We search 11 films that contain tellurium for one whose ionisation energy equals 5.4 eV within 0.1 eV. Each candidate in turn gets a calculation with PBE in SIESTA. For each candidate, the band gap is already known from earlier calculations:

| candidate | crystal structure | film | band gap (eV) |
|---|---|---|---|
| MgZn3Te2S2(11-20) | P3m1 | 4.2 Å | 3.140 |
| MgZnCd2Te4(010) | Cm | 4.6 Å | 2.484 |
| Sn4PbTe4Se(110) | I4mm | 12.8 Å | 0.549 |
| PbTe(110) | rock salt | 18.6 Å | 0.864 |
| MgTe(10-10) | wurtzite | 15.8 Å | 2.438 |
| Hg2TeSe(11-20) | P3m1 | 9.1 Å | 1.077 |
| MgCd4Te5(100) | Imm2 | 9.3 Å | 1.732 |
| Sc2Te2Se(11-20) | P-6m2 | 4.4 Å | 0.363 |
| Ag2Te(010) | P2_1/c | 4.5 Å | 0.545 |
| Na2Li4Te3(110) | – | 8 Å, Li at the surface | 2.044 |
| NaBiTe2(11-20) | R-3m | 6.8 Å | 0.347 |

Earlier results for films that contain tellurium guide the search. In these crystals, the ionisation energy is mostly higher when the band gap is larger.

For Sc2Te2Se(11-20), the first candidate, the calculated ionisation energy is 4.9 eV. This is too low, so the next candidate has a larger band gap: Hg2TeSe(11-20), with 1.077 eV. It gives 5.2 eV. Joining the last two results by a straight line, we expect the target at a band gap of about 1.553 eV. MgCd4Te5(100), at 1.732 eV, lies nearest and gives 5.4 eV. With this result, the search has found the crystal it needs.